### Which of the tungsten-doped crystals that contain oxygen meets a target change in volume per atom?

The aim is to identify, from 12 tungsten-doped crystals that contain oxygen, a crystal whose change in volume per atom equals -0.711 % with a tolerance of 0.090 %. Candidates are calculated one after another with PBEsol in the unnamed code.

The table below gives the distance to the site's neighbours of each candidate, taken from previous calculations.

| candidate | crystal structure | defect | mean distance to neighbours (Å) |
|---|---|---|---|
| Sr2ZnMoO6 | I4/m | W-doped, cell of 40 atoms | 1.917 |
| MoO3 | P2_1/c | W-doped, cell of 32 atoms | 1.934 |
| Nb2Cu3O8 | P-1 | W-doped, cell of 26 atoms | 1.946 |
| TiO2 | Pnma | W-doped, cell of 24 atoms | 1.961 |
| Na2MoO4 | spinel | W-doped, cell of 28 atoms | 1.787 |
| TaNbO5 | Amm2 | W-doped, +2.4% biaxial strain in the (001) plane, cell of 28 atoms | 1.951 |
| ScVO4 | I4_1/amd | W-doped, cell of 36 atoms | 1.768 |
| CaV2O6 | C2/m | W-doped, cell of 27 atoms | 1.861 |
| Ba2Nb5O9 | P4/mmm | W-doped, cell of 32 atoms | 2.058 |
| ZrO2 | P2_1/c | W-doped, cell of 24 atoms | 2.092 |
| BaMoO4 | I4_1/a | W-doped, cell of 24 atoms | 1.786 |
| Si2N2O | Cmc2_1 | W-doped, cell of 60 atoms | 1.938 |

Earlier results for tungsten-doped crystals that contain oxygen indicate that those with a larger distance to the site's neighbours mostly have a smaller change in volume per atom, and this trend guides the choice of candidates. The first candidate, W-doped ZrO2, gives a change in volume per atom of -1.203 %. With the value too low, a smaller distance to the site's neighbours is sought, and W-doped Ba2Nb5O9 (2.058 Å) is selected. It returns -0.656 %. The target is reproduced within the tolerance, and this crystal is accordingly selected.